### Matching a set ionisation energy within films that contain tellurium

Which of the 11 films that contain tellurium reaches an ionisation energy of 4.900 eV, within 0.040 eV, follows from calculations with PBEsol in GPAW, run for one candidate at a time.

Each candidate already has a calculated band gap from earlier work, listed here:

| candidate | crystal structure | film | band gap (eV) |
|---|---|---|---|
| Hg2TeSe(110) | Pmc2_1 | 7.8 Å | 0.6 |
| CrPtTe4(10-10) | P-3m1 | 3.4 Å | 0.5 |
| MgCdTe2(11-20) | R3m | 4.6 Å | 2.4 |
| HgTe(110) | zinc blende | 11.5 Å | 0.4 |
| Sn2Sb2Te4Se(010) | Cm | 12.2 Å | 0.3 |
| Zn5Te4Se(100) | Imm2 | 8.5 Å | 1.8 |
| GaTlTe2(101) | I4/mcm | 5.3 Å | 0.7 |
| Pb4TeSe3(100) | C2/m | 7.1 Å | 0.2 |
| Cd5Te4Se(010) | R3m | 9.1 Å | 1.4 |
| Ge2SnTe3(010) | Cm | 4.2 Å | 0.4 |
| Ge3SnTe2Se2(010) | Cm | 8.2 Å | 0.6 |

For films that contain tellurium, earlier results link a larger band gap to a higher ionisation energy in most cases. The choice of the next candidate follows this trend.

The first result, for HgTe(110), is 4.845 eV.

That is too low, so the next candidate has a larger band gap: CrPtTe4(10-10), with a band gap of 0.5 eV. It gives 4.876 eV.

The crystal therefore fits the target, which ends the search.